We search 10 crystals that contain bromine for a longitudinal speed of sound of 3.16 km/s, allowing 0.08 km/s. One candidate at a time is calculated with PBEsol in VASP.

Before the search, the volume per atom of each candidate is known from previous calculations, as listed below.

| candidate | structure | volume per atom (Å³) |
|---|---|---|
| Rb4BrF3 | Pm-3m | 28.480 |
| Rb4Br3Cl | Pm-3m | 38.955 |
| K2Na2Br2O | I4/mmm | 27.701 |
| K2PtIBr3 | Amm2 | 34.847 |
| Cu4IBr3 | P-43m | 22.925 |
| Ca2AsBr | R-3m | 27.420 |
| Cu2IBr | P-4m2 | 24.042 |
| Ba2LiBrO6 | Fm-3m | 12.839 |
| Cs2PdBr3Cl | Amm2 | 39.426 |
| CsSnI2Br | Imma | 43.517 |

Earlier results for crystals that contain bromine show that those with a larger volume per atom mostly have a lower longitudinal speed of sound. This guides the choice of the next candidate.

We start with Ba2LiBrO6 and obtain 5.13 km/s. Too high, so we move to a larger volume per atom. For K2PtIBr3, with 34.847 Å³, the result is 2.15 km/s. Linear estimate for the volume per atom: about 27.388 Å³. The nearest remaining candidate, Ca2AsBr at 27.420 Å³, gives 4.22 km/s. Joining the last two results by a straight line gives a volume per atom of about 31.223 Å³. Among those left, Rb4BrF3, at 28.480 Å³, is nearest. Its result is 3.15 km/s. The match is within the tolerance, so the search over crystals is complete.